# Tuning the volume per atom of BP (zinc blende) by biaxial strain in the (110) plane

Aim: find the biaxial strain in the (110) plane at which BP (zinc blende) has a volume per atom of 11.397 Å³ (tolerance 0.020 Å³). Method: PET-OMAD-S, run in UPET. Calculations are limited to the settings -0.75, 0, +0.75 and +1.5 %.

The first calculation, at 0 %, comes out at 11.534 Å³.

The result is too high, and stretching a crystal usually gives it more volume. Moved to −0.75 % accordingly, which gives 11.395 Å³. This is close enough to 11.397 Å³, so the search ends here, after two runs.